We searched 11 crystals of space group Pm for an effective electron mass of 1.7 mₑ within 0.1 mₑ, running r2SCAN in VASP on one candidate at a time.

The band gap of each candidate was known from earlier calculations:

```
candidate     band gap (eV)
Ga4In4AsP7             1.31
La2Lu2N3F3             1.56
ZnCdSeS                1.40
Al6Sb4AsP              0.91
Y3Al3Ga2N8             1.77
Cs2Y2S3O               2.34
Mg3Zn2Cd3Te8           1.64
Cd10Te3Se5S2           0.73
CuAg3Sb4S8             1.07
Mg3Zn2Cd3S8            2.43
ZrHfTiGeO8             3.88
```

In earlier results for crystals of space group Pm, the effective electron mass was mostly larger when the band gap was larger. The candidates were chosen with this in mind. For the first candidate, La2Lu2N3F3, the effective electron mass came out as 0.8 mₑ. The value fell short of the target, so we moved to a larger band gap and took ZrHfTiGeO8 (3.88 eV), which gave 1.7 mₑ. This was the crystal the search had been looking for, found after two runs.